The question was at which pressure the lattice parameter c of LaAlO3 (R-3c) reaches 12.930 Å, within 0.008 Å. I answered it with SCAN calculations in VASP 6.6.1. The setup allows runs at 0, 2, 4 and 8 GPa, but not at any other setting.

First I tried 0 GPa and got 13.085 Å. With the current value too high, and given that pressure usually shortens the lattice parameters, the sensible next step was 2 GPa. It produced 13.044 Å. A straight line through the last two runs reaches the target at about 7.6 GPa. The nearest setting available is 8 GPa, which gave 12.932 Å. Since that falls inside the tolerance, no further runs were needed. In total it took three runs.